## Minimum direct gap target across crystals that contain gallium

Goal: among 13 crystals that contain gallium, find one with a minimum direct gap of 4.12 eV, within 0.10 eV. Minimum direct gap is calculated one candidate at a time with TASK in VASP. All structures were relaxed with r2SCAN before these calculations.

Mean atomic mass, already available, per candidate:

```
candidate	mean atomic mass (u)
Ga2Te3 (Imm2)	104.45
Al2GaSbAs2 (P3m1)	65.88
BaGaBO4 (Pnma)	40.27
Ti2GaPt2Sb (I-42d)	112.90
GaBPN (Pmc2_1)	31.38
Ga2Se3 (Imm2)	75.27
Ga2InP3 (Imm2)	57.86
GaInAsP (Pmm2)	72.61
Al5Ga3Sb4As4 (Cm)	70.68
AlGa4In3As8 (Pm)	78.11
GaAlN2 (P-4m2)	31.18
Al5GaSb6 (P3m1)	77.93
GaIn2Sb3 (I-4m2)	110.77
```

Earlier results on crystals that contain gallium show a trend: where mean atomic mass is higher, minimum direct gap is mostly smaller. Candidates are chosen with this in mind.

First candidate: Ga2Te3. Minimum direct gap: 1.27 eV. The result is below target, so Al2GaSbAs2, with a lower mean atomic mass of 65.88 u, is next. It gives 0.76 eV. Against expectation, Al2GaSbAs2 lands further from the target. So mean atomic mass is not the only factor. Result too low. Next candidate GaAlN2, mean atomic mass 31.18 u, lower than before. Result 4.12 eV. This crystal is the one the search was looking for.